Calculations with LDA in FLEUR are used to find the biaxial strain in the (0001) plane at which Zr (hcp) has a Fermi velocity of 3.400 ×10⁵ m/s. A deviation of up to 0.010 ×10⁵ m/s is accepted. The crystal structures were relaxed beforehand with PBEsol. A run can be set up at -3.6, -2.4, -1.2 and 0 %, but not at any other setting.

The search starts at 0 %. The result is 3.321 ×10⁵ m/s. The first run used a setting at one end of the range, and its result was too low. Only settings on one side of it remain. The next run uses -1.2 % and gives 3.404 ×10⁵ m/s. This is within the tolerance. The search is complete.